Finding a target Fermi velocity among crystals of space group P4mm that contain selenium

Our goal is a Fermi velocity of 4.393 ×10⁵ m/s, within 0.100 ×10⁵ m/s, and the candidates are 9 crystals of space group P4mm that contain selenium. Each is calculated separately with rev-vdW-DF2 using VASP. Before the search begins, it helps to recall the mean nearest-neighbour distance of each candidate, which earlier calculations have already provided. These values are given in the following table.

| candidate | mean nearest-neighbour distance (Å) |
|---|---|
| Mn2TeSe | 2.42 |
| Cu2SeS | 2.34 |
| Fe2TeSe | 2.43 |
| Cr2SeS | 2.33 |
| Fe2SeS | 2.19 |
| ZnSnSe2 | 2.64 |
| Co2SeS | 2.20 |
| ZnCdSe2 | 2.62 |
| Sn2TeSe | 3.06 |

Earlier results for crystals of space group P4mm that contain selenium show that those with a larger mean nearest-neighbour distance mostly have a higher Fermi velocity as well. This trend guides the choice of which candidate to try next.

The first candidate is Fe2TeSe, and its Fermi velocity comes out as 2.643 ×10⁵ m/s.

The result falls short of the target. We therefore choose ZnSnSe2, with its larger mean nearest-neighbour distance of 2.64 Å, and the calculation gives 4.967 ×10⁵ m/s.

The linear estimate based on the two most recent results is a mean nearest-neighbour distance of about 2.59 Å. ZnCdSe2 comes closest among the remaining crystals, at 2.62 Å, and gives 4.437 ×10⁵ m/s.

With that, the search is over, since this crystal matches the target within the tolerance after three runs.